## The strain along [100] under uniaxial stress at which YAlGa2N4 (Pm) reaches a given minimum direct gap

At what strain along [100] under uniaxial stress does the minimum direct gap of YAlGa2N4 (Pm) come to 1.92 eV, within 0.01 eV? This is answered by calculations with PBEsol, carried out in VASP 6.6.1. The settings covered by the runs are -1.6, -0.8, 0, +0.8 and +1.6 %. No other settings can be checked with this data.

Starting at 0 %, the calculation gives 1.81 eV. The result lies below the target. To learn which way to go, a second run is made at -1.6 %, giving 1.69 eV.

Drawing a straight line through the last two results puts the target near +1.47 %. The closest setting that can be used is +1.6 %, and it gives 1.92 eV. The result is within the tolerance, so the search stops here.